## Data on InSe (single layer): electron affinity versus biaxial strain in its plane

The aim here is to find the biaxial strain in its plane at which the electron affinity of InSe (single layer) reaches 4.455 eV within 0.010 eV, using AM05 calculations in SIESTA. Runs are available at -0.5, 0, +0.5 and +1 % and at no other settings, which means the setting in question can only be one of these.

The initial run is made at 0 % and gives 4.330 eV. Being too low, this value calls for a second run to settle the direction, made at -0.5 % and giving 4.266 eV.

A linear estimate from the last two results places the target near +0.98 %. The closest setting available is +1 %, where the value is 4.456 eV. Since the value is within the tolerance, the search ends at this run, having used three runs in total.

The table below lists every run described above, in the order in which it was carried out.

```
strain (%)  electron affinity (eV)
0                            4.330
-0.5                         4.266
1                            4.456
```